The question here is at which biaxial strain in the (110) plane the density of In2CdO4 (spinel) reaches 6.539 g/cm³, within 0.008 g/cm³. We answer it with calculations using PBE in VASP. Results can be looked up for the settings 0, +0.75, +1.5 and +2.25 %, but not for any intermediate setting.

At 0 %, the first run gives 6.638 g/cm³. Given that the value is too high and that stretching a crystal usually lowers its density, the appropriate next setting is +0.75 %. It yields 6.589 g/cm³. The last two runs, joined by a straight line, point to about +1.52 %. The nearest available setting is +1.5 %. It gives 6.535 g/cm³. With this result the target of 6.539 g/cm³ is met, and the search ends.